For SnO2 (rutile), I'm looking for the thickness of a film with (100) faces that gives an electron affinity of 6.399 eV ± 0.020 eV, using PBEsol in VASP 6.6.1. For this check, the available settings are 4.8, 7.1, 9.5 and 11.9 Å, so the answer has to come from one of those.

At 4.8 Å the result is 6.251 eV. The value from the first run is too low, and that run used the end setting of the range. So the only settings worth trying are on the opposite side. With 7.1 Å the result is 6.391 eV. That is within the tolerance, so the search stops here.